**On the share of Pt replaced by Ni required for a prescribed volume per atom of Pt4Si3Ge (Pm)**

The question addressed here is at which share of Pt replaced by Ni the volume per atom of Pt4Si3Ge (Pm) reaches 14.2 Å³, within 0.2 Å³. It is answered by PBE calculations in VASP 6.6.1. Runs can be performed at 0, 25, 50, 75 and 100 % and at no other settings.

A first calculation at 75 % gives 13.4 Å³.

This is too low, and a single run does not show in which direction to move. A second run is therefore made at 50 %, giving 14.3 Å³.

The target, 14.2 Å³, is thus reached within the tolerance after two runs.

If the runs are interpolated, exactly 14.2 Å³ is reached at roughly 52.8 %.